Tuning the mean nearest-neighbour distance of Ba2NbInO6 (P4/mmm) by pressure

At which pressure does the mean nearest-neighbour distance of Ba2NbInO6 (P4/mmm) come to 2.192 Å, within 0.003 Å? I used PBE calculations in GPAW to find out. The answer has to come from runs at 0, 3, 6 and 12 GPa, as I cannot run at any other setting.

At 3 GPa, the first run gives 2.185 Å. The current value is too low. From physics, pressure usually brings the atoms closer together. The next setting is therefore 0 GPa, and there the value is 2.198 Å. Neither 0 GPa nor 3 GPa gives a result within the tolerance, although 2.192 Å lies between the two, and no setting lies between them. I report 0 GPa as the closest, at 2.198 Å. A straight line through both results meets 2.192 Å at about 1.4 GPa.